We search 12 indium-doped crystals for a substitution energy of 1.65 eV, within 0.07 eV. Candidates are calculated one by one with r2SCAN in VASP. The change in volume per atom of every candidate is known from earlier calculations. The table lists them.

```json
[
  {"candidate": "MgCu4Sn", "crystal structure": "F-43m", "defect": "In-doped, cell of 24 atoms", "change in volume (%)": 1.2},
  {"candidate": "Cr2CdO4", "crystal structure": "spinel", "defect": "In-doped, cell of 28 atoms", "change in volume (%)": 0.6},
  {"candidate": "SiGe2C3", "crystal structure": "Cm", "defect": "In-doped, cell of 36 atoms", "change in volume (%)": 1.6},
  {"candidate": "Ga3AgAs2Se2", "crystal structure": "P-4m2", "defect": "In-doped, cell of 32 atoms", "change in volume (%)": 1.5},
  {"candidate": "NaSnN", "crystal structure": "P6_3mc", "defect": "In-doped, cell of 24 atoms", "change in volume (%)": 0.8},
  {"candidate": "ZnCd3Se4", "crystal structure": "P-43m", "defect": "In-doped, cell of 32 atoms", "change in volume (%)": 2.6},
  {"candidate": "VAl3", "crystal structure": "I4/mmm", "defect": "In-doped, cell of 36 atoms", "change in volume (%)": 1.5},
  {"candidate": "CaLiP", "crystal structure": "P-62m", "defect": "In-doped, cell of 27 atoms", "change in volume (%)": 2.8},
  {"candidate": "BeTeO4", "crystal structure": "I-4", "defect": "In-doped, cell of 30 atoms", "change in volume (%)": 8.4},
  {"candidate": "Ti3Ga", "crystal structure": "P6_3/mmc", "defect": "In-doped, cell of 24 atoms", "change in volume (%)": 1.9},
  {"candidate": "Zn2TeSe", "crystal structure": "R3m", "defect": "In-doped, cell of 28 atoms", "change in volume (%)": 3.1},
  {"candidate": "WSnO5", "crystal structure": "C2", "defect": "In-doped, cell of 28 atoms", "change in volume (%)": 1.3}
]
```

In indium-doped crystals, a larger change in volume per atom tends to come with a higher substitution energy. Earlier results show this, and it steers the next pick. The first candidate is In-doped Ti3Ga. Its substitution energy comes out as 0.82 eV. Since the value is too low, the next candidate has a larger change in volume per atom. That is In-doped Zn2TeSe, with 3.1 %. Its result is 1.64 eV. The search succeeds with In-doped Zn2TeSe, at 1.64 eV, after two runs.